We are given 10 crystals of space group I-4m2 and need one with a minimum optical phonon frequency of 105 cm⁻¹, to within 4 cm⁻¹. Candidates are calculated one by one using PBEsol in VASP 6.6.1. Before starting, we collect the mean nearest-neighbour distance of each candidate from earlier calculations in a table.

```
candidate   mean nearest-neighbour distance (Å)
Si5C                                      2.160
In3P2N                                    2.378
Zn2Cd3TeS4                                2.452
YTaSi2O8                                  1.722
Al5SbAs4                                  2.489
Al2InSbAs2                                2.543
GaIn2As2P                                 2.513
Al2GaP3                                   2.364
Al3PN2                                    2.000
AlIn4Sb5                                  2.781
```

For crystals of space group I-4m2, a larger mean nearest-neighbour distance mostly goes with a lower minimum optical phonon frequency, as earlier results show. We use this to choose. To start, we take Al3PN2, which gives 172 cm⁻¹. To bring the result down, the search picks a crystal with a larger mean nearest-neighbour distance: Zn2Cd3TeS4 (2.452 Å). It gives 25 cm⁻¹. From a linear estimate, the target corresponds to a mean nearest-neighbour distance near 2.206 Å. The closest remaining crystal is Si5C, at 2.160 Å, and its result is 119 cm⁻¹. Too high, then. Next is Al2GaP3, whose mean nearest-neighbour distance of 2.364 Å is larger, and it yields 107 cm⁻¹. This is the crystal we were looking for, so the search ends.